We look for a density of states near the Fermi level of 0.307 states/eV per atom, within 0.020 states/eV per atom, among 10 crystals that contain titanium. One crystal is calculated at a time. The method is PBEsol, and the program is Quantum ESPRESSO. Each candidate has a known mean nearest-neighbour distance from previous calculations. The table shows these values.

```
candidate  structure  mean nearest-neighbour distance (Å)
TiMoGe         P-62m                               2.5755
TiCoPtRu        Pmmm                               2.6121
Ti4Al2CN       P-3m1                               2.2634
TiTaCN         P-6m2                               2.1833
Ti2MoCN2      I4/mmm                               2.1089
TiTaSi2C4       P3m1                               1.9374
Ti5CN4          R-3m                               2.1052
TiHgPd2      Heusler                               2.7486
HfTi5Si4        P4/m                               2.5136
TiPtSi2       Pmn2_1                               2.5403
```

Earlier results for crystals that contain titanium show a trend. Those with a larger mean nearest-neighbour distance mostly have a higher density of states near the Fermi level. This trend guides the choice of candidates.

1. The first candidate is TiPtSi2. Its density of states near the Fermi level comes out as 0.427 states/eV per atom.
2. The result is above the target. The next candidate should have a smaller mean nearest-neighbour distance. That is HfTi5Si4, at 2.5136 Å, which gives 0.772 states/eV per atom.
3. This goes against the rule of thumb. HfTi5Si4 moved the result away from the target. Factors other than the mean nearest-neighbour distance play a part. Since the value exceeds the target, the search moves to a smaller mean nearest-neighbour distance and takes TiTaSi2C4 (1.9374 Å). Its result is 0.297 states/eV per atom.

This crystal reaches 0.307 states/eV per atom within the tolerance. The search stops here.